**Searching among crystals that contain strontium for a chosen formation energy**

There are 15 crystals that contain strontium to choose from, and the target is a formation energy of -0.461 eV/atom, within 0.100 eV/atom. Each candidate gets its own vdW-DF-cx calculation in SIESTA.

Earlier calculations already give the mean nearest-neighbour distance of each candidate, as the table shows.

```
candidate              mean nearest-neighbour distance (Å)
Sr2TiRuO6 (P4/mmm)                                    2.10
Sr2InCdHg4 (R-3m)                                     3.16
Sr2PH (P3m1)                                          2.69
SrZr2PbO6 (P4/mmm)                                    2.24
BaSrHf2O6 (Cmmm)                                      2.22
Sr2ZnCu2S2O2 (I4/mmm)                                 2.32
BaSrHfTiO6 (Pmmm)                                     2.16
SrLi2 (cubic Laves)                                   3.42
SrTiNi2Bi2 (R3m)                                      2.58
SrZrO3 (Imma)                                         2.18
Sr3CdFe2O6 (C2/m)                                     2.11
Sr2TaFeO6 (P4/mmm)                                    2.10
BaSrZr2O6 (Imm2)                                      2.20
Sr3PbO (Pm-3m)                                        2.78
CsSrF3 (R-3c)                                         2.52
```

A useful pattern holds for crystals that contain strontium in earlier results: a larger mean nearest-neighbour distance mostly comes with a higher formation energy.

1. The search starts with Sr2TiRuO6, which gives -2.903 eV/atom.
2. To bring the value up, a crystal with a larger mean nearest-neighbour distance is chosen: Sr3PbO, at 2.78 Å. It gives -1.717 eV/atom.
3. Since the value is below the target, Sr2InCdHg4 follows, its mean nearest-neighbour distance of 3.16 Å being larger. It returns -0.500 eV/atom.

That matches the target of -0.461 eV/atom, so this crystal is the one sought.